To identify a crystal with an effective electron mass of 0.54 mₑ (tolerance 0.01 mₑ) among 9 crystals of space group P2/m, candidates were calculated sequentially with r2SCAN in the unnamed plane-wave code.

Values of minimum direct gap for each candidate, from earlier calculations, are listed below.

| candidate | minimum direct gap (eV) |
|---|---|
| Sc5InN6 | 0.913 |
| Sc4S3O3 | 0.476 |
| NaLaZrTiO6 | 2.836 |
| Bi4S3O3 | 0.833 |
| BaSrZrHfO6 | 4.118 |
| NaScZn4P4 | 0.453 |
| Y4S3O3 | 1.206 |
| Mg3Zn3N4 | 1.334 |
| Si3GeO8 | 4.887 |

Among crystals of space group P2/m, a larger minimum direct gap has mostly been found together with a larger effective electron mass in earlier results. This trend is used to select candidates. Starting with Mg3Zn3N4, the result is 0.22 mₑ. Below target. Next is BaSrZrHfO6, with a larger minimum direct gap (4.118 eV). Result: 0.54 mₑ. This is the required crystal. The search is complete after two runs.